### The strain along [100] under uniaxial stress required for a chosen transverse strain in Mg2ZnO3 (I4/mmm)

At which strain along [100] under uniaxial stress does the transverse strain of Mg2ZnO3 (I4/mmm) come to 0.17 %, to within 0.04 %? We answer this question with PBEsol calculations in VASP. Calculations are available only at the following settings: -1.6, -0.8, +0.8 and +1.6 %.

The first run, at -1.6 %, gives 0.37 %. Because a crystal that is stretched in one direction usually shrinks across it, a result that is too high tells us on which side of the current setting to look. The next run uses -0.8 % and yields 0.19 %. The result is within the tolerance, so the target of 0.17 % is met and no further runs are needed.